## Strain along [0001] under uniaxial stress needed for a chosen volume per atom in Ba2Mn2Sb2O (P6_3/mmc)

We look for the strain along [0001] under uniaxial stress at which Ba2Mn2Sb2O (P6_3/mmc) has a volume per atom of 27.75 Å³, within 0.01 Å³. The runs use PBE in VASP. The search is limited to -1.5, -1, -0.5 and 0 %. Runs at other settings are not possible.

Starting at 0 % yields 27.99 Å³. The current value is too high, and stretching a crystal usually gives it more volume. We therefore try -1 % and get 27.82 Å³. A straight line through the last two runs reaches the target near -1.41 %. The closest available setting is -1.5 %, which gives 27.75 Å³. The result meets the tolerance. We stop here.